Using Quantum ESPRESSO 7.5 and PBEsol, the ionisation energy is calculated for candidates from a set of 10 films with (110) faces that contain oxygen, one at a time, until a value within 0.10 eV of 2.57 eV is found.

The candidates and their mean nearest-neighbour distance, as obtained in earlier calculations:

| candidate | crystal structure | film | mean nearest-neighbour distance (Å) |
|---|---|---|---|
| Cu4SO(110) | P-43m | 6.4 Å | 1.92 |
| BaO(110) | rock salt | 5.9 Å | 2.65 |
| TiO2(110) | P4_2/mnm | 16.2 Å | 1.89 |
| Ba2YNbO6(110) | Fm-3m | 11.9 Å | 2.15 |
| KTi2AlO6(110) | Amm2 | 4.3 Å | 1.83 |
| Mg2P2O7(110) | C2/m | 10.0 Å | 1.63 |
| V2Zn2O7(110) | C2/m | 10.1 Å | 1.77 |
| ZrHfO4(110) | I4_1/a | 7.1 Å | 2.01 |
| Al4CO4(110) | Cmc2_1 | 9.6 Å | 1.77 |
| MgZnO2(110) | P4/mmm | 8.5 Å | 2.11 |

Among films with (110) faces that contain oxygen, a larger mean nearest-neighbour distance has mostly gone with a lower ionisation energy in earlier results. The next candidate is chosen on this basis.

1. Run 1, Mg2P2O7(110): 7.39 eV.
2. Since the value exceeds the target, the search moves to a larger mean nearest-neighbour distance. BaO(110), at 2.65 Å, gives 2.57 eV.

This crystal is the one sought, and the search ends.